The question is which of 12 crystals with the rock-salt structure has a Debye temperature of 239.87 K, within 10.00 K. The Debye temperature is calculated for one candidate at a time, with PBE+D3(BJ) in CP2K.

We already have the mean nearest-neighbour distance of each candidate from earlier calculations. The values are as follows.

| candidate | mean nearest-neighbour distance (Å) |
|---|---|
| InAs | 2.84 |
| CdSe | 2.83 |
| KCl | 3.14 |
| AlP | 2.51 |
| LiCl | 2.52 |
| RbCl | 3.31 |
| BaO | 2.80 |
| CdS | 2.73 |
| ZnO | 2.15 |
| SnAs | 2.88 |
| SnP | 2.78 |
| CdO | 2.37 |

Earlier results for crystals with the rock-salt structure show a pattern. Those with a larger mean nearest-neighbour distance mostly have a lower Debye temperature. This guides our choice among them.

The first candidate is AlP. Its Debye temperature comes out at 566.11 K. This is above the target. A larger mean nearest-neighbour distance should help. RbCl has a mean nearest-neighbour distance of 3.31 Å, and its result is 175.07 K. The last two results define a straight line. That line reaches the target at a mean nearest-neighbour distance of about 3.18 Å. Of the candidates left, KCl is nearest (3.14 Å). It yields 237.28 K. This value is close enough to 239.87 K. The search is complete after three runs.